**Screening crystals of space group Pa-3 for a given minimum direct gap**

The search covers 12 crystals of space group Pa-3, with the goal of a minimum direct gap of 1.976 eV to within 0.200 eV. Candidates are calculated one by one with LAK as implemented in VASP.

The following table summarizes the volume per atom of the candidates, as obtained in earlier calculations.

```
candidate  volume per atom (Å³)
OsTe2                    23.102
PtN2                      9.674
ScHO2                     9.011
SiO2                      7.377
MgH2                      9.150
OsSe2                    18.392
GeO2                      8.779
SnO2                     11.325
InHO2                     9.681
LuHO2                    10.350
OsS2                     15.375
AlHO2                     6.793
```

Earlier results for crystals of space group Pa-3 show that those with a larger volume per atom mostly have a smaller minimum direct gap. This guides the choice of candidates.

For the first candidate, ScHO2, the calculated minimum direct gap is 4.666 eV. This is too high, so the next candidate should have a larger volume per atom: OsS2, with 15.375 Å³. It gives 0.798 eV. The value falls short of the target. The next choice is SnO2, which has a smaller volume per atom of 11.325 Å³, and the calculation gives 1.825 eV. This is close enough to the target of 1.976 eV, and the search among the crystals ends here.